**Matching a required band gap among crystals that contain tin**

The search covers 10 crystals that contain tin for a band gap of 1.2 eV ± 0.2 eV. Each candidate is calculated separately with HSE06+D3(BJ) in the unnamed plane-wave code.

The table lists the volume per atom of every candidate, taken from earlier calculations.

```
candidate         structure  volume per atom (Å³)
SnH9C3I              P2_1/m                13.304
SnS2               P4_2/nmc                24.787
SnS2              CdI2 type                21.761
SnO2              CdI2 type                12.967
Sn3SeS5                  R3                22.266
SnAs2H22C16Br6F2        P-1                13.506
SnF4                   C2/c                11.053
Sn4TeS7                Fmm2                26.095
SnS2               P6_3/mmc                21.551
SnS2                   R-3m                21.784
```

The choice is guided by earlier results for crystals that contain tin: where the volume per atom is larger, the band gap is mostly smaller. The search starts with SnF4: band gap is 5.0 eV. The result is above target. Next is Sn4TeS7, with a larger volume per atom of 26.095 Å³, giving 1.1 eV. The target is met within the tolerance, and this crystal ends the search.